# Which crystal fits? A target density among crystals of space group Pm-3n

This search covers 13 crystals of space group Pm-3n. The goal is a density of 2.467 g/cm³, within 0.500 g/cm³. Candidates are calculated one at a time with LDA in the unnamed code. We already have the mean atomic mass of each candidate. The table shows these values.

```
candidate  mean atomic mass (u)
Zn                           65
Sb                          122
Te                          128
Ta                          181
MgO                          20
Ta3Sb                       166
Al                           27
K                            39
As                           75
Ge                           73
Cu                           64
CaPd3O4                      53
In                          115
```

Earlier data on crystals of space group Pm-3n help here. In these, the density is mostly higher where the mean atomic mass is higher. This tells us which candidate to try. Zn is calculated first. Its density is 7.941 g/cm³. The last result is too high. We therefore try MgO, whose mean atomic mass of 20 u is lower. This gives 2.383 g/cm³. This crystal meets the tolerance. The search ends after two runs.